The target is a lattice parameter a of 5.0648 Å ± 0.0100 Å for LiCl (rock salt). The pressure is varied, and each setting is evaluated with r2SCAN+D3(BJ) in GPAW 26.7.0. Runs can be carried out at 0, 2.5, 5 and 7.5 GPa and at no other settings.

An initial calculation at 2.5 GPa resulted in 4.9733 Å. Because pressure usually shortens the lattice parameters, a result that is too low indicates on which side the next setting lies. 0 GPa was therefore run, giving 5.0689 Å. The target of 5.0648 Å is thereby met within the tolerance, and the search was stopped.